# InAgSe2 (R-3m): the share of Se replaced by Te required for a specified lattice parameter c

To locate the share of Se replaced by Te giving a lattice parameter c of 7.405 Å (within 0.010 Å) for InAgSe2 (R-3m), a series of HSE06 calculations was run in the unnamed code. The grid of settings comprised 0, 16.7, 83.3 and 100 % only.

Starting at 16.7 %, we obtained 7.258 Å.

The result fell short of the target. With only one point available, the direction of change was unknown, and a further run at 0 % gave 7.103 Å.

The direction was therefore reversed, and the run at 83.3 % gave 7.373 Å.

A linear estimate from the last two runs placed the target near 93 %, so the next run was made at 100 %, the closest available setting. It gave 7.406 Å.

The value was within the tolerance, and the search was complete after four runs.